Which of 15 crystals of space group Pm has a mean nearest-neighbour distance of 2.325 Å, to within 0.040 Å? We calculate the mean nearest-neighbour distance for one candidate at a time, using PBEsol in VASP 6.6.1. For every candidate we already know the mean atomic mass, as shown in the following table.

| candidate | mean atomic mass (u) |
|---|---|
| ZrNi3Si3Ge | 53.02 |
| CuAg5Sb2 | 105.80 |
| Cd4Te2SeS | 101.98 |
| ScAl2InN4 | 33.72 |
| Si5Ge | 35.51 |
| GaIn2BSb4 | 99.65 |
| Al3As3N8 | 29.84 |
| Zr3TiSi4 | 54.23 |
| Al4SbAs2P | 51.31 |
| K4ZnHgCl8 | 50.43 |
| ScAl3In4N8 | 43.58 |
| TaNbP2O10 | 35.41 |
| Ti3WSi4 | 54.97 |
| CuAg3Pd2Sn2 | 104.68 |
| Ga4In4SbAs6P | 83.78 |

A helpful pattern from earlier results on crystals of space group Pm is that a higher mean atomic mass usually comes with a larger mean nearest-neighbour distance. We follow it when choosing.

We begin with CuAg5Sb2, which gives a mean nearest-neighbour distance of 2.848 Å. That is too high, so we pick a crystal with a lower mean atomic mass: Ti3WSi4, whose mean atomic mass is 54.97 u. It gives 2.457 Å. Using a linear estimate from the last two results, the target should lie at a mean atomic mass of about 37.81 u. The nearest candidate left is Si5Ge, at 35.51 u, which gives 2.359 Å. This lies within the tolerance, so we have found our crystal after three runs.